Here is how I searched 13 crystals that contain boron for an effective electron mass of 0.40 mₑ, to within 0.02 mₑ. Each candidate was calculated separately with r2SCAN+D3(BJ) in VASP 6.6.1.

Earlier calculations give the band gap for each candidate, as follows:

```
candidate          band gap (eV)
LiGeBSe4 (I-4)              2.14
InBPN (P-6m2)               0.44
BAs (zinc blende)           1.36
Al3B5N8 (Amm2)              3.09
InB6N7 (Fmm2)               3.40
ScBN2 (R3)                  0.98
GaB7P8 (Pmm2)               0.32
AlB7N8 (Cm)                 2.22
AlBAsN (P-6m2)              0.85
B4PN3 (R-3m)                2.93
GaBN2 (Pmm2)                2.35
AlBN2 (Pmm2)                2.93
AlGaB2N4 (Cm)               4.52
```

From what we already know about crystals that contain boron, a larger effective electron mass usually comes with a larger band gap. That guided the next pick. First up was AlBAsN, at 0.19 mₑ. Too low. Next I took AlB7N8, whose band gap is larger (2.22 eV), and got 1.47 mₑ. Joining the last two results with a straight line, I expected the target at a band gap of roughly 1.07 eV. So I took ScBN2 (0.98 eV) and got 0.46 mₑ. I've now made three runs in total and found no crystal that fits. Given the rule I followed in choosing candidates, the results point to a band gap somewhere from 0.85 eV to 0.98 eV, yet no remaining candidate sits in that interval. ScBN2 came nearest, with 0.46 mₑ.